Finding the biaxial strain in the (001) plane that gives GaSb (zinc blende) a chosen minimum direct gap

Calculations with r2SCAN in the unnamed code seek the biaxial strain in the (001) plane at which the minimum direct gap of GaSb (zinc blende) equals 0.47 eV, within 0.01 eV. Calculations are available only at -2, -1, 0 and +1 %.

The first run, at 0 %, gives 0.41 eV. This falls short of the target. A second run is needed to find the direction. At +1 %, the value is 0.25 eV. The direction was wrong. A run at −1 % follows on the other side. The result is 0.46 eV. This is close enough to the target. The search took three runs in all.